For BP (zinc blende), at which biaxial strain in the (111) plane does the density come to 2.96 g/cm³ within 0.01 g/cm³? This is settled by PET-MAD-S 1.6 calculations in UPET. We can run at -4.5, -3, -1.5 and 0 % and at no other settings.

We begin at -1.5 %, which gives 3.05 g/cm³. 0 % was chosen next because stretching a crystal usually lowers its density and the last value was too high. It comes out at 2.96 g/cm³. That is within the tolerance of the target, so the search stops here after two runs.